Bi2Te2Se (single layer): finding the share of Se replaced by S that gives the wanted mean nearest-neighbour distance

We want the share of Se replaced by S that brings the mean nearest-neighbour distance of Bi2Te2Se (single layer) to 3.0351 Å, give or take 0.0020 Å. Calculations with PET-OMAD-S, run in UPET, are used to find it. Only 0, 33.3, 66.7 and 100 % are on offer as run settings.

Starting at 66.7 %, the result is 3.0048 Å. Too low so far. A second run at 100 % is needed to see which way to move. Result: 2.9928 Å. The change was in the wrong direction, so 33.3 %, on the opposite side, is tried next. It gives 3.0186 Å. The last step went the right way but not far enough, so the next run is at 0 %, further on. It gives 3.0349 Å. Inside the tolerance, so no further runs are needed. Four runs in all.